## Searching crystals of space group C2 for a chosen band gap

The goal is a crystal with a band gap of 3.697 eV, within 0.200 eV, from a pool of 10 crystals of space group C2. Calculations with r2SCAN, run in VASP, check the candidates one by one.

What is known in advance is the mean atomic mass of each candidate, given in the following table.

| candidate | mean atomic mass (u) |
|---|---|
| LaScSi2O7 | 32.00 |
| Au4Br2N3Cl | 102.52 |
| Mg10TlCd | 46.65 |
| Cd4P6ICl | 66.49 |
| Al2Ga2SbAs2P | 62.00 |
| Si2SnO6 | 30.10 |
| YInSi2O7 | 33.81 |
| TaNb3As2P2 | 83.93 |
| Li4ZrCO6 | 18.92 |
| Ta2Pb3O8 | 85.50 |

Within crystals of space group C2, earlier results link a higher mean atomic mass to a smaller band gap in most cases. That link steers the choice.

1. We begin with TaNb3As2P2. Its band gap comes out as 0.000 eV.
2. That is too low, so the next candidate should have a lower mean atomic mass: YInSi2O7, at 33.81 u. It gives 4.353 eV.
3. A straight-line estimate from the last two runs calls for a mean atomic mass of around 41.36 u. Next comes Mg10TlCd, the nearest remaining candidate at 46.65 u, which gives 0.000 eV.

After three runs, the search stops here. The pattern in the data, together with the rule behind the search, places the wanted mean atomic mass somewhere between 33.81 u and 46.65 u. None of the remaining candidates lies in that interval, and the best result so far is 4.353 eV, for YInSi2O7.